The task is to find a crystal with a density of states near the Fermi level of 0.554 states/eV per atom, within 0.010 states/eV per atom. There are 9 crystals with the Heusler structure that contain antimony to choose from. We calculate them one by one with PBEsol in Quantum ESPRESSO. The table shows the volume per atom for each candidate. These values come from earlier calculations.

```
candidate  volume per atom (Å³)
InNi2Sb                    15.6
NaAu2Sb                    19.8
MgNi2Sb                    14.2
ScNi2Sb                    14.7
NaAg2Sb                    20.0
FeNi2Sb                    13.0
MnPt2Sb                    16.5
Li2CuSb                    15.1
TiNi2Sb                    13.8
```

Earlier results hold a useful hint for crystals with the Heusler structure that contain antimony. Those with a larger volume per atom tend to have a lower density of states near the Fermi level. So the volume per atom guides the search.

The search begins with ScNi2Sb, which gives 0.478 states/eV per atom.

Too low. We need a smaller volume per atom, so we take MgNi2Sb (14.2 Å³). It gives 0.422 states/eV per atom.

The result for MgNi2Sb moved away from the target, against the rule of thumb. So the volume per atom is not all that counts. We continue the search. Since the value is too low, we pick FeNi2Sb, whose volume per atom is smaller at 13.0 Å³. The calculation gives 1.123 states/eV per atom.

The straight line through the last two results reaches the target at a volume per atom of about 14.0 Å³, and TiNi2Sb (13.8 Å³) is closest among those left. It gives 0.554 states/eV per atom.

This is the crystal we want. It took four runs to find it.